Searching crystals that contain tantalum for a given mean nearest-neighbour distance

The task is to find, among 11 crystals that contain tantalum, one whose mean nearest-neighbour distance is 2.71 Å to within 0.02 Å. Each candidate is calculated separately with PBEsol in VASP.

For all candidates, the mean atomic mass is known in advance:

```
candidate   structure  mean atomic mass (u)
TiTaSn2O6       Fm-3m                    56
TiTaC            Imma                    80
Ta2Fe2BiSb      P-4m2                   134
ZrTa2Ga9         C2/m                    90
Ca2TiTaO6      P4/mmm                    40
TaSbO5         Pmc2_1                    55
Ta2Nb2CN2       I-4m2                    84
TiTaNb2N4        R-3m                    59
TaVP2            Pmm2                    73
HfTa3NbC5        I4mm                    87
Ta3Sb           Pm-3n                   166
```

Earlier results for crystals that contain tantalum show that those with a higher mean atomic mass mostly have a larger mean nearest-neighbour distance. This guides the choice. The first candidate is TaSbO5, with a mean nearest-neighbour distance of 1.94 Å. The result is below the target. We therefore turn to a crystal with a higher mean atomic mass, namely Ta3Sb (166 u), and obtain 2.70 Å. Ta3Sb meets the target with 2.70 Å, after two runs.